Our target is a maximum zone-centre phonon frequency without LO shift of 531.02 cm⁻¹ for MgBe2P2 (P-3m1), within 1.00 cm⁻¹. We vary the strain along [11-20] under uniaxial stress and calculate each setting with LDA in VASP 6.6.1. We restrict the search to -2.4, -1.6, -0.8 and 0 %, since these are the only settings at which a run is possible.

A first calculation at −0.8 % gives 537.30 cm⁻¹. The result is above the target. To find the direction, we run at −1.6 % as well, and obtain 547.20 cm⁻¹. A linear estimate from the last two runs points to about −0.29 %. We run at 0 %, the closest setting we have, and get 531.26 cm⁻¹. We are now within the tolerance, so no further run is needed. The search takes three runs in total.